# Identifying one of the crystals that contain gallium with a specified formation energy

Among 14 crystals that contain gallium, a crystal with a formation energy of -1.65 eV/atom is sought, within a tolerance of 0.06 eV/atom. Each candidate is calculated in turn, with r2SCAN in VASP 6.6.1.

The candidates and their mean nearest-neighbour distance, as obtained in earlier calculations, are as follows.

<table>
<tr><th>candidate</th><th>mean nearest-neighbour distance (Å)</th></tr>
<tr><td>K2Ga2TeSO2 (Pmm2)</td><td>2.24</td></tr>
<tr><td>Al2GaP2N (Imm2)</td><td>2.17</td></tr>
<tr><td>GaAl3N4 (R-3m)</td><td>2.03</td></tr>
<tr><td>AlGaIn2N4 (P3m1)</td><td>1.99</td></tr>
<tr><td>Sr3Ga2S6 (I4/mmm)</td><td>2.52</td></tr>
<tr><td>YGa3Cu4O8 (C2/m)</td><td>1.90</td></tr>
<tr><td>GaAsO4 (P3_121)</td><td>1.72</td></tr>
<tr><td>GaIn4N5 (R3m)</td><td>2.10</td></tr>
<tr><td>AlGaTeS2 (Imm2)</td><td>2.34</td></tr>
<tr><td>AlGa3Sb4 (Amm2)</td><td>2.66</td></tr>
<tr><td>Al2Ga3InN6 (P31m)</td><td>1.93</td></tr>
<tr><td>GaIn2Sb2As (P3m1)</td><td>2.66</td></tr>
<tr><td>AlGa2Sb2As (P3m1)</td><td>2.56</td></tr>
<tr><td>Ga5SbAs2P2 (R3m)</td><td>2.42</td></tr>
</table>

In earlier work on crystals that contain gallium, crystals with a larger mean nearest-neighbour distance have mostly shown a higher formation energy. The next candidate is chosen with this in mind. For GaIn4N5, the first candidate, the calculation gave -0.18 eV/atom. The value lies above the target. The next calculation was for GaAsO4, which has a smaller mean nearest-neighbour distance (1.72 Å), and the result was -1.67 eV/atom. The result matches the target of -1.65 eV/atom, so this is the crystal that was looked for. The search took two runs.